The target is a volume per atom of 11.163 Å³ for TaNb3C2N2 (C2/m). A deviation of up to 0.030 Å³ is acceptable. We change the biaxial strain in the (100) plane and calculate with AM05 in SIESTA 5.4.2. Only the following settings can be chosen for a run: 0, +1.5, +3 and +4.5 %.

We begin at 0 %. The first run gives 10.782 Å³. The current value is too low. Here the physics helps, since stretching a crystal usually gives it more volume. The next setting is therefore +3 %. It gives 11.151 Å³. This is within the tolerance. So the search stops here.